For Zn2SeS (R3m), the strain along [0001] under uniaxial stress was sought at which the volume per atom equalled 21.61 Å³ to within 0.01 Å³. The volume per atom was calculated with Stillinger-Weber using LAMMPS 22 Jul 2025. The calculations were restricted to -1.2, 0, +1.2 and +2.4 %, and no other settings were available.

At 0 %, the initial calculation yielded 21.42 Å³. The current value was too low, and because stretching a crystal usually gives it more volume, the search turned to the side this implied. At +1.2 % the result was 21.51 Å³. The last two results, joined by a straight line, pointed to roughly +2.5 %. Since +2.4 % was the nearest available setting, the run was made there, giving 21.61 Å³. As this was within the tolerance, the search stopped at that point.

The following table records every run in the sequence in which it was carried out.

\begin{tabular}{lr}
\hline
strain (\%) & volume per atom (Å³) \\
\hline
0 & 21.42 \\
1.2 & 21.51 \\
2.4 & 21.61 \\
\hline
\end{tabular}